We are given 13 crystals that contain lithium and wish to find one whose formation energy lies within 0.0900 eV/atom of −1.0446 eV/atom. The formation energy is computed for a single candidate at a time, with r2SCAN in VASP.

From earlier calculations, the mean nearest-neighbour distance of each candidate is already known, as listed below.

```
candidate  structure  mean nearest-neighbour distance (Å)
CsLiCl2       P4/nmm                                 2.68
Li3Cu5O4          C2                                 1.82
Rb3LiO2        Pn-3m                                 2.81
CsLiWO4          I-4                                 2.00
SrLi2Ga         R-3m                                 2.83
RbLiS         P4/nmm                                 2.80
NaLiY2S4         P-1                                 2.66
Li4NF           R-3m                                 1.99
CaLiP          P-62m                                 2.76
Li2TiO3         C2/c                                 1.98
LiRh2Si2      P4/mbm                                 2.49
Ca2LiGe        F-43m                                 3.14
Li2AgSb        F-43m                                 2.86
```

Previous results for crystals that contain lithium suggest that a larger mean nearest-neighbour distance generally accompanies a higher formation energy. The choice of candidate is guided by this. Starting with Li2TiO3, the calculation gives −2.9267 eV/atom. The target has not been reached, and so the next choice is Li2AgSb, with a larger mean nearest-neighbour distance (2.86 Å). This gives −0.5251 eV/atom. From a linear estimate, a mean nearest-neighbour distance of about 2.67 Å should hit the target. Of the remaining crystals, NaLiY2S4 is closest at 2.66 Å, and its result is −2.1282 eV/atom. A linear estimate from the last two results points to a mean nearest-neighbour distance of roughly 2.80 Å. Among those not yet tried, RbLiS lies nearest with 2.80 Å, and we obtain −1.4082 eV/atom. The straight line through the last pair of results reaches the target at a mean nearest-neighbour distance of about 2.87 Å. We therefore take SrLi2Ga, whose mean nearest-neighbour distance is 2.83 Å, and find −0.2233 eV/atom. The result is above the target. The next candidate should have a smaller mean nearest-neighbour distance, and Rb3LiO2, at 2.81 Å, gives −0.9968 eV/atom. So this is the crystal we were seeking, and no further candidates need be examined.